# Finding a crystal with a given Debye temperature among crystals that contain gallium

Below, 11 crystals that contain gallium are examined one at a time until one has a Debye temperature within 10.0 K of 573.5 K. Each Debye temperature is calculated with PET-MAD-S 1.6 in UPET. For all candidates the mean atomic mass is already known. It is listed here.

```
candidate          mean atomic mass (u)
Ga2Cu2Te3S (C2)                   85.17
GaIn2As2N (I-4m2)                 77.20
Ga5Sb3P2 (Imm2)                   77.58
Ga4As3P (Pmm2)                    66.83
Al2GaAsN2 (Cm)                    37.77
AlGa3Bi3P (Pmm2)                 111.76
GaInAsN (Cm)                      68.37
Al2GaIn2B3P8 (Pm)                 39.60
AlGaBiSb (Pmm2)                  106.86
Sc6GaInN8 (C2)                    35.40
Ga2PN (P-4m2)                     46.11
```

We rely on a trend seen in earlier results for crystals that contain gallium. Those with a higher mean atomic mass mostly have a lower Debye temperature. The search begins with Ga5Sb3P2, and the result is 302.2 K. The value lies below the target. The next candidate, Sc6GaInN8, has a lower mean atomic mass of 35.40 u and yields 740.5 K. A straight line through the last two results puts the target at a mean atomic mass of about 51.47 u. Of the remaining candidates, Ga2PN comes nearest (46.11 u), and it gives 502.5 K. A linear estimate from the last two results points to a mean atomic mass of about 42.91 u. The closest candidate left is Al2GaIn2B3P8, at 39.60 u. It gives 514.8 K. Too low. Moving to a lower mean atomic mass, the search takes Al2GaAsN2, at 37.77 u, which returns 576.7 K. The search therefore ends with this crystal.